Target: a density of 8.477 g/cm³ (tolerance 0.004 g/cm³) for Co3PtSi4 (R3), adjusted through the strain along [0001] under uniaxial stress. Method: PBE, VASP 6.6.1. The computed settings are restricted to -1, 0, +1 and +2 %.

The search starts at 0 %, with a result of 8.509 g/cm³. The result is too high. The side of the next step is fixed by the fact that stretching a crystal usually lowers its density, and the run at +1 % gave 8.479 g/cm³. The run at +1 % gives 8.479 g/cm³, which meets the target of 8.477 g/cm³. The search required two runs.